### Selecting from crystals that contain silicon by band gap

Here the search runs over 10 crystals that contain silicon, seeking a band gap of 0.30 eV within 0.05 eV. We compute one candidate at a time, with LDA in Quantum ESPRESSO 7.5. The geometries used here come from an earlier relaxation with r2SCAN. As a guide, the following table lists the mean atomic mass of each candidate, which is known beforehand.

| candidate | mean atomic mass (u) |
|---|---|
| SiO2 (P4_12_12) | 20 |
| PdPt3Si2Ge2 (Pm) | 112 |
| Si8Ge5C (R3m) | 43 |
| Co3PtSi4 (R3) | 61 |
| CoPdSi4 (R-3m) | 46 |
| Si3C (P-4m2) | 24 |
| SiC (zinc blende) | 20 |
| Si7Sn (P-4m2) | 39 |
| Si5Ge (P-3m1) | 36 |
| Si3Ge3SnC (Cm) | 54 |

The choice is guided by what earlier results show for crystals that contain silicon, namely that a higher mean atomic mass mostly comes with a smaller band gap. We calculate Si3Ge3SnC first and obtain 0.16 eV. Too low. The next candidate, CoPdSi4, has a lower mean atomic mass (46 u) and gives 0.00 eV. Here the rule of thumb fails, since CoPdSi4 moves the result away from the target. We bear in mind that the mean atomic mass is not all that counts and continue. To bring the value up, we pick Si8Ge5C, whose mean atomic mass of 43 u is lower. This yields 0.00 eV. Since this falls short, we choose a candidate with a lower mean atomic mass, namely Si7Sn (39 u). Its result is 0.20 eV. The value is below the target, so we turn to a crystal with a lower mean atomic mass. For Si5Ge, at 36 u, the result is 0.27 eV. That matches 0.30 eV within the tolerance, so this crystal is the one sought, found after five runs.